The question here is at which strain along [110] under uniaxial stress the volume per atom of GeO2 (rutile) reaches 9.29 Å³, within 0.01 Å³. Calculations with rigid-ion Morse in LAMMPS answer it. One thing to be aware of is that the setting cannot be varied freely. Runs are possible at -2, -1, 0, +1 and +2 % and at no other values.

The first run, at 0 %, gives 9.40 Å³.

The current result is too high, and stretching a crystal usually gives it more volume. Putting those two together, the next setting to try was -2 %. It gave 9.29 Å³.

That is close enough to 9.29 Å³, so no further runs were needed.